Finding a crystal with a target density among crystals of space group F-43m

The task is to find which of 10 crystals of space group F-43m has a density of 14.46 g/cm³, within 0.30 g/cm³. The density is calculated for one candidate at a time with PBEsol in SIESTA 5.4.2. For every candidate, the mean atomic mass is known beforehand and given below.

| candidate | mean atomic mass (u) |
|---|---|
| InCuAgAu | 120.80 |
| Cr4AlCuS8 | 39.64 |
| LiTlGeF6 | 44.22 |
| HfInFeCo | 102.02 |
| Cu4PdSn | 79.89 |
| MnZnBe4 | 26.06 |
| InNiAgAu | 119.59 |
| Li2GaPt | 69.67 |
| ZnSO4 | 26.91 |
| CaAu5 | 170.82 |

For crystals of space group F-43m, earlier results suggest that the density is mostly higher when the mean atomic mass is higher. The choice of candidates follows this trend.

We start with InCuAgAu, which gives 12.17 g/cm³. Since the value is too low, we pick CaAu5, whose mean atomic mass is higher at 170.82 u. The calculation gives 14.60 g/cm³. The result for CaAu5, 14.60 g/cm³, lies within the tolerance, so we stop here. It took two runs to reach 14.46 g/cm³.